Finding a crystal with a target maximum zone-centre phonon frequency without LO shift among crystals of four elements

Among 8 crystals of four elements, we look for one whose maximum zone-centre phonon frequency without LO shift comes to 219 cm⁻¹, with a tolerance of 20 cm⁻¹. We compute the maximum zone-centre phonon frequency without LO shift candidate by candidate, using PBEsol in VASP.

The following table shows the volume per atom of the candidates, which earlier calculations provide.

| candidate | structure | volume per atom (Å³) |
|---|---|---|
| Ba2LaAsO6 | Fm-3m | 14.8 |
| In2CuAuS4 | I-4 | 22.1 |
| GaHgSbTe | R3m | 31.4 |
| HfTiPb2O6 | R3m | 13.1 |
| IrRuSiGe | P4mm | 13.4 |
| HfTiW2O8 | Cmmm | 11.3 |
| BaCd2AsP | P4mm | 29.1 |
| NaTlGeF6 | F-43m | 15.8 |

Earlier results for crystals of four elements show that those with a larger volume per atom mostly have a lower maximum zone-centre phonon frequency without LO shift. I use this to guide the choice. We start with BaCd2AsP, whose maximum zone-centre phonon frequency without LO shift comes out at 280 cm⁻¹. To bring the result down, we look for a crystal with a larger volume per atom. GaHgSbTe, at 31.4 Å³, gives 207 cm⁻¹. The result falls within the tolerance, so this is the crystal the search is after.